Worked exercise: from a list of 10 crystals that contain cerium, identify one with a volume per atom of 13.16 Å³, give or take 0.30 Å³. The calculations use SevenNet-0 in SevenNet and are done one by one. For every candidate the mean atomic mass is known beforehand, as listed here.

| candidate | structure | mean atomic mass (u) |
|---|---|---|
| CeNi2Si2 | I4/mmm | 63 |
| LaCeNi5Cu5 | Amm2 | 74 |
| CeB2C2 | P4/mbm | 37 |
| SrCeCuO4 | I4mm | 51 |
| CeSc2PbO6 | R32 | 53 |
| CeGaNi2As | I4mm | 80 |
| CeAl2Ga2 | I4/mmm | 67 |
| Ce2AsO2 | I4/mmm | 77 |
| Cs3CeF6 | Fm-3m | 65 |
| CeSO | half-Heusler | 63 |

Among crystals that contain cerium, a higher mean atomic mass has mostly gone with a larger volume per atom in earlier results, and this guides which candidate to try.

Take CeGaNi2As first. Its calculated volume per atom is 16.84 Å³.

That is too high, so we turn to a crystal with a lower mean atomic mass: Cs3CeF6, whose mean atomic mass is 65 u. It gives 26.83 Å³.

Contrary to the rule of thumb, Cs3CeF6 takes us further from the target. Clearly the mean atomic mass does not settle the matter alone, and we continue. To bring the value down, we move to CeB2C2, whose mean atomic mass of 37 u is lower. Its result is 10.81 Å³.

Too low, so a higher mean atomic mass is wanted. We take CeSc2PbO6 (53 u), which yields 13.53 Å³.

A straight line through the last two results puts the target at a mean atomic mass of about 51 u. Of the candidates left, SrCeCuO4 (51 u) comes nearest, and it gives 13.23 Å³.

This crystal is therefore the one we wanted, found after five runs.